The question was which share of Zr replaced by Ti brings the volume per atom of ZrRe2 (P6_3/mmc) to 16.06 Å³, give or take 0.06 Å³. I answered it with r2SCAN runs in VASP 6.6.1. We can only run it at 0, 25, 50, 75 and 100 %.

I started at 25 %. That gave 17.04 Å³.
The value was too high. With one point I didn't know the direction, so I tried 50 %. That gave 16.74 Å³.
That went the right way, but not far enough. Next was 100 %, further on. It gave 16.10 Å³.
This lies within the tolerance of the target. The search took three runs.